## Finding the biaxial strain in the (0001) plane that gives ZnCdHg2Te2S2 (P3m1) the strain normal to the plane I want

The aim is to locate the biaxial strain in the (0001) plane for which the strain normal to the plane of ZnCdHg2Te2S2 (P3m1) comes to -1.4 % within 0.2 %, using LDA in VASP 6.6.1. The calculations can only be done at -2, -1, +1 and +2 %, not at values in between.

The search begins at -1 %, which gives 0.8 %.

The value so far is too high, and since a crystal that is stretched in a plane usually gets thinner across it, the next setting to try is +1 %, which gives -0.8 %.

A linear estimate from the last two results points to roughly +1.7 %. Running at +2 %, the nearest setting to that, gives -1.5 %.

That meets the target within the tolerance, so we can stop here.